For Zn2CdS3 (R3), the biaxial strain in the (0001) plane is varied until the in-plane stress comes within 0.300 GPa of 1.625 GPa. All runs use Stillinger-Weber in LAMMPS 22 Jul 2025. Calculations can be run at -2, -1, +1 and +2 % and at no other settings.

At −2 %, the first result is −3.113 GPa. The value so far is too low. It is known that more stretching needs more tensile stress. The next setting is therefore +1 %. It gives 1.528 GPa. The result meets the target within the tolerance. No further runs are needed.